To find the share of Sc replaced by Al at which Sc5InN6 (C2/m) has a lattice parameter a of 15.944 Å (within 0.060 Å), calculations were run with PBE using VASP 6.6.1. The data set contains runs for 0, 20, 60, 80 and 100 %, and for no other settings.

Starting at 20 %, the calculation gives 16.459 Å. The value is above the target, and a single run does not show the direction to take. A second run at 60 % gives 15.958 Å. The result is within the tolerance, so the search stops here.